## Mean nearest-neighbour distance of MgO (rock salt) as a function of share of Mg replaced by Cd

This run series determines the share of Mg replaced by Cd at which the mean nearest-neighbour distance of MgO (rock salt) reaches 2.38 Å, within 0.01 Å. Each run is a PBE calculation in Quantum ESPRESSO. The available settings are limited to 0, 25, 50, 75 and 100 %.

The starting setting is 75 %. The calculated value there is 2.34 Å. The target is higher than this result. A second point is needed to find the direction. At 25 %, the value is 2.22 Å. A straight line through the last two runs reaches the target at about 92 %. The nearest available setting is 100 %. The run at 100 % gives 2.38 Å. This meets the tolerance. The workflow ends the search.